Runs with PBEsol in VASP were carried out on CaTiO3 (cubic perovskite) to find the pressure that gives a density of 4.08 g/cm³, within 0.02 g/cm³. The runs are limited to 0, 4, 8, 12 and 16 GPa, and no other settings can be calculated.

A first run was made at 16 GPa, giving 4.27 g/cm³. With the value so far being too high, the search is moved towards 8 GPa, because pressure raises the density. This run gives 4.13 g/cm³. A straight line through the last two runs reaches the target at about 5.1 GPa. The nearest available setting, 4 GPa, was run next and gave 4.05 g/cm³. No available setting meets the tolerance. The results for the neighbouring settings 4 GPa and 8 GPa enclose the target of 4.08 g/cm³, and the closer of the two is obtained with 4 GPa, at 4.05 g/cm³. Linear interpolation between them places the target at about 5.5 GPa.